The effective electron mass of W2Se3S (single layer) should come to 0.38 mₑ (tolerance 0.01 mₑ). The share of W replaced by Mo is varied, and each setting is calculated with r2SCAN in VASP. Calculations are limited to 0, 25, 50, 75 and 100 %.

The first setting tried is 75 %, which gives 0.45 mₑ. Too high so far, and one run does not show which way to go. A second run at 100 % gives 0.49 mₑ. Drawing a straight line through the two latest results points to roughly 31 %. At 25 %, the nearest setting, the value is 0.38 mₑ. That is within the tolerance of the target, so the search stops here.